The goal is an effective hole mass of 0.785 mₑ, within 0.008 mₑ, for WSeS (Cm), and the setting we vary is the biaxial strain in the (100) plane. All runs use PBE+D3(BJ) in VASP 6.6.1. Only the settings -1.6, -0.8, 0, +0.8 and +1.6 % are available for runs, so the search is limited to these.

At −1.6 %, the first calculation yields 0.843 mₑ. The first run used the setting at the very end of the range, and its result came out too high. That leaves only the settings on one side of it, so the next run used 0 %, which gave 0.745 mₑ. From a straight line through the previous two points, the target should lie at roughly −0.65 %. Running at the nearest setting, −0.8 %, gives 0.789 mₑ. This meets the tolerance, and the search is finished.